Sought is a crystal among 8 crystals of space group P-1 whose maximum zone-centre phonon frequency without LO shift is 822.7 cm⁻¹ (within 100.0 cm⁻¹). Candidates are calculated one after the other with SevenNet-0+D3(BJ), using SevenNet. For reference, mean nearest-neighbour distance is listed below for all candidates, taken from calculations made earlier.

```
candidate    mean nearest-neighbour distance (Å)
LiAgAu2I8                                  2.732
TaBi3O7                                    2.106
LiAgAu2Br8                                 2.525
Bi3AsO7                                    2.011
CuSiH12N2O6                                1.088
LiAgAu2Cl8                                 2.373
Sn3Se4S2                                   2.650
CuPbH12N2O6                                1.111
```

Among crystals of space group P-1, a larger mean nearest-neighbour distance has mostly been found together with a lower maximum zone-centre phonon frequency without LO shift in earlier results. The choice of the next candidate was guided by this.

The first candidate is CuPbH12N2O6, for which 3447.9 cm⁻¹ is obtained. Too high a value is found, so the search moves to a larger mean nearest-neighbour distance. For LiAgAu2Cl8, with 2.373 Å, 321.1 cm⁻¹ is obtained. The linear estimate from the last two results is a mean nearest-neighbour distance of about 2.171 Å. The remaining candidate nearest to that is TaBi3O7, at 2.106 Å, and it gave 803.3 cm⁻¹. The search is complete at this point. The crystal sought is this one, found after three runs.